**Mean nearest-neighbour distance of Ir (fcc) as a function of pressure**

The objective is a mean nearest-neighbour distance of 2.7437 Å for Ir (fcc), to within 0.0006 Å, by adjusting the pressure. Each run is an RPBE calculation in Quantum ESPRESSO. Only the following settings can be evaluated: 0, 1.5, 3 and 4.5 GPa.

The search begins at 0 GPa, which gives 2.7479 Å. At this stage the result is too high. It is known that pressure usually brings the atoms closer together. The search therefore moves to 3 GPa, where the value is 2.7398 Å. The linear estimate based on the last two runs is approximately 1.6 GPa. The closest setting that can be used is 1.5 GPa, and it yields 2.7438 Å. This meets the tolerance, and the search is complete after three runs.

The runs described above are listed below in the order in which they were made.

```
pressure (GPa)  mean nearest-neighbour distance (Å)
0                                            2.7479
3                                            2.7398
1.5                                          2.7438
```